Among 16 crystals of space group I4mm, we are looking for one whose Debye temperature is 543.06 K, to within 20.00 K. Each candidate is calculated in turn with SevenNet-l3i5 in SevenNet. From earlier calculations, we already know the volume per atom of each candidate. The table below lists these values.

| candidate | volume per atom (Å³) |
|---|---|
| TaNb3Zn2Ge4Sb2 | 18.475 |
| TaNb2CN2 | 11.155 |
| Zr4Ti4ZnAg3 | 19.135 |
| ZrHfNbN3 | 11.699 |
| Fe2SiGe3 | 14.002 |
| NbVMo | 15.689 |
| Ba3SrCl4F4 | 23.401 |
| TaNbVC3 | 10.735 |
| Nb2AlCN2 | 10.494 |
| Al4CoNiPd2 | 13.267 |
| Sr3ZrRuO7 | 14.576 |
| NaLaTiO4 | 13.154 |
| Ti2NbCN2 | 10.278 |
| TaWGe | 16.435 |
| Fe2Si3Ge | 12.991 |
| AlGaInN3 | 11.341 |

For crystals of space group I4mm, earlier results point to an opposite trend: a larger volume per atom mostly means a lower Debye temperature. That trend guides our choice.

Our first calculation is for TaNb2CN2, with a result of 486.98 K.

The value lies below the target, so we turn to Ti2NbCN2, whose volume per atom of 10.278 Å³ is smaller. It comes out at 750.02 K.

Joining the last two results with a straight line points to a volume per atom of about 10.968 Å³. Among the remaining crystals, TaNbVC3 is closest with 10.735 Å³. It yields 633.41 K.

Here the search stops. If we follow the rule that guided it and take the results so far into account, the wanted crystal should have a volume per atom no lower than 10.735 Å³ and no higher than 11.155 Å³. No untried candidate lies in that interval. Our closest result was for TaNb2CN2, which gave 486.98 K.